## Finding the thickness of a film with (11-20) faces that gives Al2SbP (R3m) a target minimum direct gap

At which thickness of a film with (11-20) faces does the minimum direct gap of Al2SbP (R3m) reach 1.9 eV, within 0.1 eV? I answer this with PBE calculations in Quantum ESPRESSO. Only the settings 4.1, 8.3, 12.4 and 16.6 Å can be calculated here.

Starting at 12.4 Å, I get 1.1 eV.

The value is too low. With only one run the direction is unknown, so I try 4.1 Å next, which gives 1.9 eV. It meets the target of 1.9 eV within the tolerance, so I made no further runs.